For Li16Ta2N8O (R-3), the biaxial strain in the (0001) plane giving an in-plane stress of −2.538 GPa, within 0.200 GPa, is located through MACE-MPA-0 calculations in MACE 0.3.16. Permitted settings for the runs are -1.5, -0.75, +0.75 and +1.5 %. Intermediate values are not available.

The first run, at +0.75 %, gives 1.194 GPa. The value is too high. Since more stretching needs more tensile stress, the next run uses −0.75 %, which gives −1.238 GPa. A linear estimate from the last two runs puts the target at about −1.55 %. The run at −1.5 %, the closest setting, gives −2.484 GPa. This is close enough to −2.538 GPa. The search is complete.

All runs are collected in the following table in the order of execution.

\begin{tabular}{lr}
\hline
strain (\%) & in-plane stress (GPa) \\
\hline
0.75 & 1.194 \\
-0.75 & -1.238 \\
-1.5 & -2.484 \\
\hline
\end{tabular}